Which of 10 crystals of space group Amm2 has a longitudinal speed of sound of 7.120 km/s, within 0.100 km/s? The longitudinal speed of sound is calculated for one candidate at a time, with PBEsol in VASP.

The candidates and their known mean atomic mass are as follows.

```
candidate    mean atomic mass (u)
AlB3Sb4                        68
ZnCd3TeSe2S                    90
AlB3As4                        45
Sr2ScTaO6                      50
GaB3Sb4                        74
Zn4Te3Se                       90
BaSrZr2O6                      50
AlB3P4                         23
Al2In2SbP3                     62
RuWO5                          52
```

Among crystals of space group Amm2, a higher mean atomic mass has mostly been found together with a lower longitudinal speed of sound in earlier results. The search makes use of this. Starting with AlB3P4, the longitudinal speed of sound is found to be 9.758 km/s. The result exceeds the target. The next candidate therefore has a higher mean atomic mass: RuWO5 (52 u), which gives 7.103 km/s. The result falls within the tolerance, and the search among the crystals stops here after two runs.